Picking out one of the sheets that contain hafnium by its electron affinity

The goal is an electron affinity of 4.8 eV, with a tolerance of 0.1 eV, among 14 sheets that contain hafnium. We work through them one by one with r2SCAN+D3(BJ) calculations in VASP 6.6.1. So before starting, here is the mean nearest-neighbour distance of each candidate, as found in earlier calculations.

| candidate | form | mean nearest-neighbour distance (Å) |
|---|---|---|
| Hf2TeSeS2 | 2 layers | 2.61 |
| HfTiSe2S2 | single layer | 2.50 |
| ZrHfSn2S8 | 2 layers | 2.54 |
| Hf3SeS5 | 3 layers | 2.55 |
| ZrHf3Se8 | 2 layers | 2.67 |
| ZrHf2Se5S | 2 layers | 2.62 |
| ZrHf2Te2S4 | 2 layers | 2.61 |
| Hf2TiSe3S3 | single layer | 2.52 |
| HfTeSe | 3 layers | 2.74 |
| HfSeS | 5 layers | 2.58 |
| ZrHfS4 | 2 layers | 2.54 |
| ZrHf4Se10 | 2 layers | 2.66 |
| HfSnS4 | single layer | 2.54 |
| Hf4TiSe10 | single layer | 2.63 |

So for sheets that contain hafnium, the earlier results suggest a rule: when the mean nearest-neighbour distance is larger, the electron affinity is mostly smaller. We use that to pick candidates.

Let's begin with ZrHf2Te2S4. Its electron affinity is 5.1 eV. The value is above the target, so we move to ZrHf4Se10, with its larger mean nearest-neighbour distance of 2.66 Å. It gives 5.0 eV. Since that's too high, we look for a larger mean nearest-neighbour distance. For ZrHf3Se8 the mean nearest-neighbour distance is 2.67 Å, and the result is 5.1 eV. Against what the rule of thumb suggests, ZrHf3Se8 takes us further from the target, which shows the mean nearest-neighbour distance isn't the whole story. We're over the target, so the next candidate should have a larger mean nearest-neighbour distance. HfTeSe has 2.74 Å, and it comes out at 4.8 eV. Since the result is within the tolerance of the target value, this is the crystal we wanted.